# Searching crystals of the Cu3Au type for a wanted density

From 11 crystals of the Cu3Au type, find one with a density of 4.3 g/cm³, to within 0.6 g/cm³. Candidates are calculated singly with PBE in VASP 6.6.1. For all candidates, the mean atomic mass is given below:

| candidate | mean atomic mass (u) |
|---|---|
| BiSe3 | 111.47 |
| SrAg3 | 102.81 |
| K3Al | 36.07 |
| Rb3Al | 70.85 |
| SnS3 | 53.72 |
| CuSb3 | 107.21 |
| Os3N | 146.17 |
| AuAs3 | 105.43 |
| Cs3Al | 106.43 |
| HfIr3 | 188.79 |
| Sc3Ge | 51.87 |

Among crystals of the Cu3Au type, a higher mean atomic mass has mostly gone with a higher density in earlier results, so the search uses this as a guide.

First comes SrAg3. Its density is 7.1 g/cm³. Above the target: a lower mean atomic mass is needed, and SnS3, at 53.72 u, gives 4.5 g/cm³. Match found. The search is complete after two runs.